### Which of the crystals of space group I4_1/amd has the wanted minimum direct gap

A minimum direct gap of 1.91 eV, to within 0.10 eV, is wanted from among 9 crystals of space group I4_1/amd. The minimum direct gap is worked out in VASP 6.6.1 with HSE06, one crystal at a time. The mean nearest-neighbour distance of every candidate is already known from earlier calculations. The values are these.

| candidate | mean nearest-neighbour distance (Å) |
|---|---|
| SrCu2O2 | 1.9680 |
| TiO2 | 1.9278 |
| HfZnN2 | 2.1784 |
| BiVO4 | 1.8200 |
| HfSiSe4 | 2.3433 |
| ZrO2 | 2.0688 |
| HfSiS4 | 2.1983 |
| ZrSiO4 | 1.7075 |
| CaCu2O2 | 1.9359 |

Earlier results suggest a rule for crystals of space group I4_1/amd. Those with a larger mean nearest-neighbour distance mostly show a smaller minimum direct gap, and the next candidate is picked accordingly.

1. The search starts with ZrO2, whose minimum direct gap comes out at 5.82 eV.
2. Since the value is too high, HfSiSe4 is chosen for its larger mean nearest-neighbour distance of 2.3433 Å. Its result is 1.85 eV.

The crystal matches the target of 1.91 eV, so no further crystals need checking.